**Among crystals of space group P2/m, a crystal with a given minimum direct gap**

Among 8 crystals of space group P2/m, the aim is to find one with a minimum direct gap of 1.138 eV, within 0.030 eV, by calculating the minimum direct gap with r2SCAN in VASP 6.6.1 for one candidate after another. Before these calculations, the structures were relaxed with another method, r2SCAN+D3(BJ).

The following table gives the known mean atomic mass of each candidate.

```
candidate   mean atomic mass (u)
Zr2HfTiSe8                  86.7
HfTiS4                      59.1
BiSbTe2Se                  133.0
GaCuCl4                     45.8
ZrSnS4                      56.4
ZnCdH4O4                    24.6
ZrPtS4                      69.1
GaCuBr4                     75.5
```

For crystals of space group P2/m, earlier results indicate that the minimum direct gap is mostly smaller where the mean atomic mass is higher. The search uses this as a guide.

First comes ZnCdH4O4, with a minimum direct gap of 2.608 eV. That is too high, so a crystal with a higher mean atomic mass comes next: Zr2HfTiSe8, whose mean atomic mass is 86.7 u. It gives 0.422 eV. On a straight line through the two latest results, the target lies near a mean atomic mass of 66.4 u. Among the remaining candidates, ZrPtS4 (69.1 u) is closest and yields 1.132 eV. The crystal thus meets the target within the tolerance, and the search ended.